A wanted lattice parameter c for HfTaC2 (P4/mmm): finding the right pressure

At which pressure does the lattice parameter c of HfTaC2 (P4/mmm) come to 4.4818 Å, within 0.0040 Å? This is found out here by a series of calculations with r2SCAN, carried out in VASP 6.6.1. For this question, the settings at which runs can be carried out are 0, 5, 10, 15 and 20 GPa, and no others.

The first run is made at 0 GPa, and a value of 4.5273 Å is obtained.
A value that is too high has been obtained. As pressure usually shortens the lattice parameters, the next run is made at 5 GPa. This run yields 4.5032 Å.
By a linear estimate through the last two points, about 9.4 GPa would be needed. The run is therefore made at 10 GPa, the nearest available setting, and gives 4.4806 Å.
This is within the tolerance, so the search is complete.

For reference, every run made so far is given below, in order.

| pressure (GPa) | c (Å) |
|---|---|
| 0 | 4.5273 |
| 5 | 4.5032 |
| 10 | 4.4806 |